At which biaxial strain in the (001) plane does the mean nearest-neighbour distance of Mo5SiB2 (I4/mcm) come to 2.276 Å, within 0.005 Å? The question was answered with PBEsol calculations carried out in the unnamed code. Runs are available at -2.4, -1.2, 0, +1.2 and +2.4 % and at no other settings, which means the setting in question can only be one of these.

At 0 %, the first value obtained is 2.289 Å.

It is known that stretching a crystal usually moves its atoms apart. With the current value too high, this pointed the search toward -2.4 %, and the run there gave 2.246 Å.

From a straight line through the last two runs, the target should be reached at about -0.7 %. The next run is therefore made at -1.2 %, the nearest setting available, and gives 2.266 Å.

Although 2.276 Å falls between the results of the adjacent settings -1.2 % and 0 %, neither lies within the tolerance, so the search ends without a match. The best available setting is -1.2 %, giving 2.266 Å, and interpolating linearly between the two results gives about -0.7 %.

For reference, the runs discussed so far are listed below in chronological order.

\begin{tabular}{lr}
\hline
strain (\%) & mean nearest-neighbour distance (Å) \\
\hline
0 & 2.289 \\
-2.4 & 2.246 \\
-1.2 & 2.266 \\
\hline
\end{tabular}